Goal: find the thickness of a hydrogen-capped film with (10-10) faces that gives Si (P6_3/mmc) a band gap of 0.705 eV, to within 0.020 eV. Method: PBE in VASP 6.6.1. Runs are possible only at 6.7, 10, 13.3 and 16.7 Å.

First run: 6.7 Å. Result: 1.076 eV. The first run used the setting at one end of the range, and its value came out too high. Only settings on one side remain, so 10 Å is next. It gives 0.835 eV. The value moved the right way. It is still short of the target. At 13.3 Å, further on, it is 0.712 eV. The result lies within the tolerance, so the search is over.

For reference, the full list of runs follows. They are in the order they were done.

```
thickness (Å),band gap (eV)
6.7,1.076
10,0.835
13.3,0.712
```